The question is at which pressure the lattice parameter c of GeSb2Se4 (I-4m2) reaches 10.9663 Å, within 0.0200 Å. It is answered by calculations with PET-OMAD-S in UPET. At settings other than 0, 1.5, 3, 4.5 and 6 GPa, no runs could be done.

At 0 GPa, the first calculation yields 11.0625 Å. It is known that pressure usually shortens the lattice parameters. With the current value too high, the search therefore moves to 3 GPa, where the result is 10.8617 Å. Drawing a straight line through the two most recent results gives an estimate of about 1.4 GPa. At the nearest available setting, 1.5 GPa, the value is 10.9564 Å. This result is close enough to the target of 10.9663 Å, so the search stops here, after three runs in total.